The aim was to find the uniaxial strain along z that brings the pressure of MgB2 (P6/mmm) to 3.4 GPa, within a tolerance of 0.1 GPa, on the basis of PBE calculations carried out in the unnamed plane-wave code. Runs can be carried out only at -3, -2.5, -2, -1.5, -1, -0.5, +0.5, +1, +1.5, +2, +2.5 and +3 %, with no intermediate settings.

At +1.5 %, the initial run returns -1.6 GPa. With the current value too low, the choice of the next setting follows from the fact that stretching a crystal lowers the pressure in it. Accordingly, -1 % is calculated next and yields 1.1 GPa. A straight line through the last two runs reaches the target at about -3.13 %. The nearest available setting is -3 %, which gives 3.6 GPa. Because the target lies between the values found at -3 % and -1 %, a run at -2 %, between these settings, followed and gave 2.4 GPa. The target thus lies between the results at -3 % and -2 %, so the next run was made at -2.5 %, between the two, giving 3.0 GPa. The search ends without a setting inside the tolerance. The neighbouring settings -3 % and -2.5 % give results on either side of 3.4 GPa, and of these, -3 % is the closer, with 3.6 GPa. Linear interpolation between the two gives about -2.83 % for the target.